The question is which of 13 crystals of space group Imma reaches a density of 6.2 g/cm³, within 0.2 g/cm³. Each candidate is calculated in turn, with PET-OMat-S in UPET.

Each candidate's mean atomic mass is already available:

\begin{tabular}{lr}
\hline
candidate & mean atomic mass (u) \\
\hline
MnZnNiO4 & 34.7 \\
Si5Ge2 & 40.8 \\
Sn & 118.7 \\
MgFePd & 62.2 \\
InGaZnO4 & 44.8 \\
TiBe & 28.4 \\
CaZn2 & 56.9 \\
Co2SnO4 & 42.9 \\
CaLi2 & 18.0 \\
MnMoN & 55.0 \\
ZnCrAlS4 & 38.9 \\
HfVMn & 94.8 \\
NaMnFeO4 & 28.3 \\
\hline
\end{tabular}

Among crystals of space group Imma, a higher mean atomic mass mostly goes with a higher density, according to earlier results. We use this to choose the next candidate.

Run 1 is for Co2SnO4. It gives 5.9 g/cm³.

The last result is too low, so the search moves to a higher mean atomic mass. InGaZnO4 (44.8 u) gives 6.2 g/cm³.

This is the crystal we were looking for. No further candidate is needed.